## Finding the strain along [100] under uniaxial stress at which ZrGe2 (Cmcm) reaches a target density

Here the strain along [100] under uniaxial stress is varied until the density of ZrGe2 (Cmcm) comes to 7.27 g/cm³, allowing 0.01 g/cm³ either way. Each run is a PBEsol calculation in GPAW. The set of settings is fixed at 0, +1.2, +2.4 and +3.6 %, and runs outside that set are not possible.

I started at +2.4 %, which gives 7.31 g/cm³.

Here it helps to recall that stretching a crystal usually lowers its density. The value is currently too high, so the next run uses +3.6 % and gives 7.27 g/cm³. That counts as a match for the target, and the search is finished after two runs.